Among 14 crystals that contain aluminium, the aim is one with a density of 6.079 g/cm³, within 0.300 g/cm³. Candidates are calculated one after another with PBE in VASP 6.6.1.

For every candidate, the mean atomic mass is known in advance:

| candidate | structure | mean atomic mass (u) |
|---|---|---|
| Y2Sc2AlN5 | I4mm | 36.47 |
| Al3InSb2P2 | Pmm2 | 62.65 |
| ZrHfAlN3 | P3m1 | 56.45 |
| AlGaIn2Cd2O8 | C2/m | 48.51 |
| AlNiWMo | F-43m | 91.37 |
| AlCu5 | P2/m | 57.45 |
| AlCoAgAs | Pm | 67.18 |
| Ta2AlCo4Ag | Cmmm | 91.56 |
| Al2Ga2InSbAs4 | Cm | 72.97 |
| Li6Mg5Al | P3m1 | 15.85 |
| Al2NiW | Heusler | 74.12 |
| AlGaBiSb | Pmm2 | 106.86 |
| Hf4AlCdC2 | P-6m2 | 109.67 |
| AlWN | P4/nmm | 74.94 |

In earlier results for crystals that contain aluminium, the density was mostly higher where the mean atomic mass was higher. I took this as the guide for the search. The search begins with ZrHfAlN3, whose density is 8.599 g/cm³. The result is above the target, so I took Y2Sc2AlN5, with a lower mean atomic mass of 36.47 u. It gives 4.840 g/cm³. A straight line through the last two results puts the target at a mean atomic mass of about 43.06 u. Of those left, AlGaIn2Cd2O8 comes nearest (48.51 u), and it gives 6.252 g/cm³. That meets the target of 6.079 g/cm³, and the search stops after three runs.